The question here is at which biaxial strain in the (110) plane the volume per atom of Cd3Pb3Se4S2 (P4mm) reaches 26.248 Å³, within 0.070 Å³. It is answered with PET-OMat-S calculations in UPET. Calculations for this entry are available only at -1.6, -0.8, 0, +0.8 and +1.6 %.

Starting at −0.8 %, the calculation gives 25.855 Å³. So far the result is too low. It is known that stretching a crystal usually gives it more volume, so 0 % is the natural next step, and it gives 26.199 Å³. This result lies within the tolerance, and the search ends.